Which of 9 crystals that contain beryllium has a density of 4.98 g/cm³, within 0.06 g/cm³? Candidates are calculated one at a time with r2SCAN in GPAW. The table gives the known mean atomic mass for every candidate.

```
candidate   structure  mean atomic mass (u)
BeSnTeC    I2_12_12_1                 66.83
BaBe2P2        I4/mmm                 43.46
BaBe2Sb2       I4/mmm                 79.77
BeSe        rock salt                 43.99
BaBe2As2       I4/mmm                 61.04
Ba2BeN2        I4/mmm                 62.34
ZnBeS2          P-4m2                 34.63
CaBe2Ge2       P4/nmm                 40.67
Be4Se3S         P-43m                 38.13
```

We rely on a trend found in earlier results for crystals that contain beryllium. A higher mean atomic mass there mostly comes with a higher density. This trend informs which candidate to try.

The search starts with BaBe2P2, which gives 3.95 g/cm³. This result is too low, so the next candidate should have a higher mean atomic mass. It is Ba2BeN2, with a mean atomic mass of 62.34 u, and gives 5.00 g/cm³. This value is within the tolerance. The search ends with this crystal, after two runs.